The aim is to determine at which strain along [100] under uniaxial stress the volume per atom of Zn2SeS (Cm) reaches 21.16 Å³, within 0.01 Å³. This is addressed with calculations at the r2SCAN level in VASP 6.6.1. Calculations are available only at -1, -0.5, 0, +0.5 and +1 %.

The first run, at 0 %, gives 21.11 Å³. Because stretching a crystal usually gives it more volume, a value that is too low points to +0.5 % as the next setting. This run gives 21.16 Å³. With this result inside the tolerance, the search is complete after two runs.